## The minimum direct gap of AlGa2InO6 (R3) as a function of the biaxial strain in the (0001) plane

The question is at which biaxial strain in the (0001) plane the minimum direct gap of AlGa2InO6 (R3) reaches 3.13 eV, to within 0.01 eV. Calculations with GPAW at the PBE+D3 level are used to answer it. The geometries used here are those obtained from an earlier relaxation with PBEsol. Calculations are, however, available only at -4.5, -3, -1.5 and 0 %, so the answer must be drawn from these settings alone.

The first run, at 0 %, gives 2.90 eV. -1.5 % is taken next, because the first run, made at the outermost setting, returned a value that was too low and so left only one direction open. The value at -1.5 % is 3.05 eV. On a linear estimate, the target should be met at approximately -2.3 %. The closest setting on offer is -3 %, and there the result is 3.13 eV. With the target met to within the tolerance, nothing further is required.